# Matching a wanted elastic constant C12 among crystals with the Heusler structure

There are 11 crystals with the Heusler structure to choose from. We want one with an elastic constant C12 of 136.9 GPa, give or take 5.0 GPa. Each candidate is calculated in turn with PBE in SIESTA 5.4.2.

The mean nearest-neighbour distance of every candidate is already known from earlier calculations. Here they are.

```
candidate  mean nearest-neighbour distance (Å)
Ni2AuSn                                  2.698
ZrCu2Hg                                  2.758
LiZn2Au                                  2.671
Li2LaCd                                  3.116
Li2LaIn                                  3.104
Li2LaSn                                  3.058
Zn2CdAg                                  2.783
LuMgZn2                                  2.895
TiNbRu2                                  2.715
Li2LaGa                                  2.995
Li2LaAl                                  3.037
```

Among crystals with the Heusler structure, a larger mean nearest-neighbour distance mostly goes with a lower elastic constant C12, according to earlier results. The search uses this to pick the next candidate.

1. Li2LaCd comes first. It gives 28.5 GPa.
2. The result is below the target. We turn to a crystal with a smaller mean nearest-neighbour distance: ZrCu2Hg, at 2.758 Å. Its result is 114.8 GPa.
3. That is too low. So the next crystal should have a smaller mean nearest-neighbour distance. We pick Ni2AuSn, with 2.698 Å. It gives 140.2 GPa.

This crystal is the one that was sought, and the search stops.